### Electron affinity across films with (001) faces: search for a target value

Which of 11 films with (001) faces has an electron affinity of 3.60 eV, within 0.20 eV? We calculate the electron affinity for one candidate at a time with PBEsol in VASP 6.6.1.

The following table lists the band gap for each candidate, taken from earlier calculations.

```
candidate	crystal structure	film	band gap (eV)
ZnSb2O6(001)	P4_2/mnm	9.3 Å	0.83
MgSiO3(001)	C2/m	5.5 Å	2.86
PtSb2(001)	Pa-3	6.5 Å	0.17
NbGaO4(001)	C2/m	18.9 Å	3.38
Pb4TeSe2S(001)	C2/m	14.2 Å	1.01
ZnO(001)	rock salt	10.7 Å	0.75
GeO2(001)	P4_12_12	9.0 Å	2.16
MgS(001)	–	10 Å, Mg at the surface	2.89
NaH(001)	rock salt	7.2 Å	3.16
Ta2O5(001)	C2/c	13.4 Å	2.68
BaLa2HfO6(001)	–	9 Å, La at the surface	3.01
```

The choice follows a trend in earlier results for films with (001) faces: where the band gap is larger, the electron affinity is mostly smaller.

1. The first candidate is ZnO(001), with an electron affinity of 4.40 eV.
2. The result lies above the target. We move to a larger band gap and take ZnSb2O6(001) (0.83 eV), which yields 6.51 eV.
3. Contrary to the rule of thumb, ZnSb2O6(001) lands further from the target, which shows that the band gap is not the only factor. We continue. To bring the result down toward the target, we choose a larger band gap: Ta2O5(001) with 2.68 eV, giving 5.76 eV.
4. Too high, so we turn to NbGaO4(001), whose band gap of 3.38 eV is larger. It gives 3.61 eV.

That identifies the crystal in question, which ends the search after four runs.